### Search among films with (110) faces for a target surface energy

Among 11 films with (110) faces, which one has a surface energy of 0.4 J/m², within 0.1 J/m²? PBE calculations in GPAW are run for one candidate at a time.

The mean nearest-neighbour distance of each candidate is known from earlier calculations. The table lists them.

```
candidate      crystal structure    film  mean nearest-neighbour distance (Å)
BaTe(110)              rock salt   5.0 Å                               3.3240
Fe(110)                      bcc   4.0 Å                               2.4351
HfSiO4(110)                F-43m   8.8 Å                               1.6859
MgSe(110)              rock salt   7.8 Å                               2.5846
HfC(110)             zinc blende   7.1 Å                               2.1177
SrTe(110)              rock salt   4.8 Å                               3.1762
TiVSi4(110)                 F222   4.1 Å                               2.4977
NiPtSiGe(110)               P4mm   9.5 Å                               2.4229
ScZnAlPd(110)              F-43m   6.8 Å                               2.6731
Cs2GeF6(110)               Fm-3m   9.7 Å                               2.1316
K(110)                       bcc  14.8 Å                               4.5200
```

For films with (110) faces, earlier results indicate that the surface energy is mostly lower where the mean nearest-neighbour distance is larger. The search uses this to decide which candidate to try.

The first candidate is NiPtSiGe(110). Its surface energy is 0.6 J/m². The result is above the target. MgSe(110) has a larger mean nearest-neighbour distance (2.5846 Å) and is tried next. It gives 0.6 J/m². That is too high. So the next candidate has a larger mean nearest-neighbour distance: ScZnAlPd(110), with 2.6731 Å. It gives 1.2 J/m². ScZnAlPd(110) goes against the rule of thumb. Its result is further from the target. The mean nearest-neighbour distance alone does not decide. The search continues. Since the last value exceeds the target, a candidate with a larger mean nearest-neighbour distance is chosen. BaTe(110) (3.3240 Å) gives 0.4 J/m². This crystal meets the target. Done.